Target: a Young's modulus of 235.6 GPa, within 7.0 GPa, among 14 crystals of space group P6/mmm. Calculations run one candidate at a time, with PET-OMat-S in UPET. The candidates, with volume per atom as known from earlier calculations:

```
candidate	volume per atom (Å³)
ScFe3B2	10.59
ThRu3Si2	16.57
LaNi2Si3	15.15
PrMn3C2	11.31
Mg2CrB6	8.95
NaRu3Si2	16.18
TiFe6Si6	12.05
YSi2	19.14
LaYGa4Rh6	17.57
LaYRh6Sn4	20.12
NaLaCu10	15.20
LaRu3Pb2	21.36
LaPd3Pt2	18.91
Ce2Pt3Ru3B4	13.89
```

Guide for the choice: in earlier results for crystals of space group P6/mmm, volume per atom and Young's modulus mostly move in opposite directions, a larger volume per atom with a lower Young's modulus.

The first candidate is PrMn3C2. Its Young's modulus comes out as 242.8 GPa. That is too high, so the next candidate should have a larger volume per atom: TiFe6Si6, with 12.05 Å³, which gives 230.8 GPa. The search ends here, with this crystal as the answer.